Target band gap in crystals that contain zinc

The task is to identify which of 11 crystals that contain zinc has a band gap within 0.1 eV of 1.4 eV, calculating the band gap with mBJ in VASP 6.6.1 for one candidate at a time. All calculations used structures relaxed beforehand with PBEsol.

The mean atomic mass of each candidate is already known and listed below.

| candidate | structure | mean atomic mass (u) |
|---|---|---|
| Zn3HgTe4 | Amm2 | 113.4 |
| CaZnO2 | Pmmn | 34.4 |
| Zn3CdO4 | Cm | 46.6 |
| ZnBeTeSe | P3m1 | 70.2 |
| Mg2ZnCdS4 | P4mm | 44.3 |
| MgZn3O4 | R3m | 35.6 |
| Zn2Hg4Te3Se3 | Pm | 129.4 |
| TiZnCdSnO6 | R3 | 44.0 |
| MgZn8SnO10 | P-4 | 41.3 |
| Zn3Te2S | C222 | 80.6 |
| ZnHg3Te4 | P-43m | 147.2 |

Earlier results show a trend for crystals that contain zinc. Those whose mean atomic mass is higher mostly have a smaller band gap, and this guides the selection. We start with MgZn3O4: 2.9 eV. Too high. Next is Zn3Te2S, whose mean atomic mass is higher at 80.6 u. Result: 2.3 eV. Above target, so the search moves to Zn2Hg4Te3Se3, with a higher mean atomic mass (129.4 u), and obtains 0.2 eV. The last two results, on a straight line, place the target near a mean atomic mass of 101.5 u. We take Zn3HgTe4, the closest of the rest at 113.4 u, and obtain 1.4 eV. The search therefore ends: this is the crystal sought.